Using PBE in FLEUR MaX-R8.1, we search for the biaxial strain in the (0001) plane at which the maximum atomic spin moment of MnSiSb2 (P3m1) equals 3.21 μB, give or take 0.01 μB. The geometries used here come from an earlier relaxation with LDA. Since calculations could be done at -1.5, 0, +1.5 and +3 % only, the question must be answered among these values.

At 0 %, the starting point, the result is 3.28 μB.

We are above the target, but one result is not enough to fix the direction. A run at +1.5 % gives 3.36 μB.

From a straight line through the two latest points, the target should lie at roughly -1.3 %. A run at -1.5 %, the nearest setting to this, yields 3.21 μB.

This is within the tolerance, so the search ends here.